This search targets a density of 8.95 g/cm³ (within 0.20 g/cm³) among 10 crystals of space group Pm-3n. I calculate candidates one by one with PBE in VASP 6.6.1.

I use the known mean atomic mass of the candidates, given below, to guide the search.

```
candidate  mean atomic mass (u)
Be3Cl                     15.62
GaN                       41.87
MoSi3                     45.05
Ge3S                      62.49
GaAs                      72.32
Mn                        54.94
Ca3As                     48.79
GaP                       50.35
SiTe3                    102.72
Ta                       180.95
```

For crystals of space group Pm-3n, earlier results indicate that the density is mostly higher where the mean atomic mass is higher. This guides my choice. I start with MoSi3, whose density comes out as 5.35 g/cm³. Since the value is too low, the next candidate should have a higher mean atomic mass. I take SiTe3 (102.72 u), which yields 6.41 g/cm³. Too low. A crystal with a higher mean atomic mass comes next, namely Ta at 180.95 u, which gives 16.03 g/cm³. I stopped the search once no untried candidate remained with mean atomic mass between 102.72 u and 180.95 u, the range implied by my results and by the search rule. In total I made three runs. The closest I came was SiTe3's 6.41 g/cm³.